Strain along [001] under uniaxial stress and the transverse strain of CdS (zinc blende)

We search for the strain along [001] under uniaxial stress that brings the transverse strain of CdS (zinc blende) to −0.492 % within 0.050 %, using Stillinger-Weber in LAMMPS 22 Jul 2025. We can run calculations only at -2, -1, +1 and +2 %.

A first calculation at −1 % returns 0.263 %. The current result is too high, and a crystal that is stretched in one direction usually shrinks across it. The search therefore tries +1 % next and obtains −0.253 %. A straight line through the last two runs reaches the target at about +1.9 %. The nearest available setting is +2 %, which gives −0.495 %. That result meets the tolerance, and the search ends after three runs.